# A target maximum zone-centre phonon frequency without LO shift sought across crystals that contain strontium

Out of 10 crystals that contain strontium, the search looks for one with a maximum zone-centre phonon frequency without LO shift of 254.2 cm⁻¹ ± 20.0 cm⁻¹. Each candidate is calculated in turn with PET-OMAD-S in UPET 0.3.1.

Values of mean nearest-neighbour distance from earlier calculations are available for all candidates and are shown here.

| candidate | structure | mean nearest-neighbour distance (Å) |
|---|---|---|
| SrTaSe2 | P-6m2 | 2.7148 |
| SrHgO2 | R-3m | 2.0929 |
| SrAl2C2 | P-3m1 | 2.2321 |
| CsSr2AsI2 | P-6m2 | 3.3357 |
| SrTaP2Cl | Ima2 | 2.4985 |
| SrAgO2 | P4/mmm | 2.2317 |
| Sr2LiCBr | P4/mmm | 2.5837 |
| SrCd2AsP | P4mm | 2.7103 |
| Sr2Zn4InTl | R-3m | 3.0384 |
| Sr2AgCBr | P4/mmm | 2.5901 |

For crystals that contain strontium, earlier results indicate that mean nearest-neighbour distance and maximum zone-centre phonon frequency without LO shift mostly move in opposite directions. Candidates with a larger mean nearest-neighbour distance are therefore expected to have a lower maximum zone-centre phonon frequency without LO shift.

1. The first calculation, for SrCd2AsP, yields 292.9 cm⁻¹.
2. The value is above the target. Next comes a crystal with a larger mean nearest-neighbour distance: SrTaSe2, at 2.7148 Å. Its result is 254.5 cm⁻¹.

As the result falls within the tolerance, this crystal is the one the search was for.